We wish to determine the share of S replaced by Te for which CuInS2 (I-42d) has a volume per atom of 21.50 Å³, allowing a tolerance of 0.40 Å³. Each trial is a calculation with PBEsol, carried out in Quantum ESPRESSO 7.5. Calculations are available only at the following settings: 0, 25, 50, 75 and 100 %.

We begin at 0 %, which yields 20.68 Å³. The first run was placed at one end of the range of settings, and its result came out too low. Only settings on one side are left to try, so the search moves to 25 %, which gives 22.65 Å³. We conclude that the target of 21.50 Å³ cannot be met with the available settings. It falls between the results for 0 % and 25 %, neighbours in the list, and both miss the tolerance. The closest result, 20.68 Å³, belongs to 0 %. A linear fit between the two points reaches the target at about 10 %.